# Screening of crystals of three elements for a given density

Calculations with PBEsol in Quantum ESPRESSO are made for one candidate at a time to find which of 9 crystals of three elements has a density of 7.4 g/cm³ to within 0.2 g/cm³.

For guidance, the mean atomic mass of each candidate is known and tabulated here.

```
candidate,structure,mean atomic mass (u)
SrCd3O4,Pm-3m,61.11
HfTiC2,I4_1/amd,62.59
Ti7C3N4,I4mm,30.51
RbAuSe,Cmcm,120.47
LiTlGe,P6_3mc,94.65
VRuSb,half-Heusler,91.26
CaCr2O4,I4_1/amd,29.72
TiSiO4,Pmc2_1,23.32
SiGeO4,P-42_1m,27.45
```

Guiding rule, from earlier results for crystals of three elements: the mean atomic mass and the density mostly rise together, so a higher mean atomic mass points to a higher density. First candidate: HfTiC2. Calculated density: 9.3 g/cm³. The result is too high. Ti7C3N4, with a lower mean atomic mass (30.51 u), follows and gives 5.3 g/cm³. The result is too low. SrCd3O4, with a higher mean atomic mass (61.11 u), follows and gives 7.3 g/cm³. This crystal meets the target, and no further candidates need to be checked.